## Searching over the share of Sn replaced by Sb to reach a target lattice parameter c for Ti2Sn (P6_3/mmc)

Our goal was a lattice parameter c of 5.579 Å, within 0.001 Å, for Ti2Sn (P6_3/mmc). The question was which share of Sn replaced by Sb gave this, and we found out by calculation with HSE06 in the unnamed code. We restricted ourselves to 0, 6.25, 12.5 and 25 %, because no calculations could be carried out at any other setting.

We started at 6.25 % and got 5.592 Å. Too high. One run did not tell us the direction, so we made a second one at 12.5 % and got 5.586 Å.

We drew a straight line through the last two results. It crossed the target at about 19.8 %, so we ran the nearest available setting, 25 %, and got 5.579 Å. That result fell within the tolerance of the target, and we ended the search after three runs.